The aim is to find the biaxial strain in the (0001) plane that gives Lu4Ti3O12 (R-3) a mean nearest-neighbour distance of 1.9867 Å, to within 0.0010 Å. Runs with PBEsol in VASP settle the question. Runs are available only at the following settings: -3, -2, -1 and 0 %.

At -1 %, the starting point, the result is 1.9773 Å. At this point the value is too low. We know that stretching a crystal usually moves its atoms apart. Following that, the next choice is 0 %, and the result is 1.9860 Å. That is within the tolerance, so the search ends here.